Which strain along [110] under uniaxial stress gives NbAs (I4_1md) a mean nearest-neighbour distance of 2.602 Å? A deviation of up to 0.002 Å is accepted. The mean nearest-neighbour distance is calculated with r2SCAN in GPAW. Calculations can be done for -2.25, -1.5, -0.75 and 0 % and for no other setting.

The first setting tried is −2.25 %. It yields 2.588 Å. Current value: too low. Because stretching a crystal usually moves its atoms apart, we move to −1.5 %. Result: 2.601 Å. The target is met at −1.5 %, with 2.601 Å. That took two runs in total.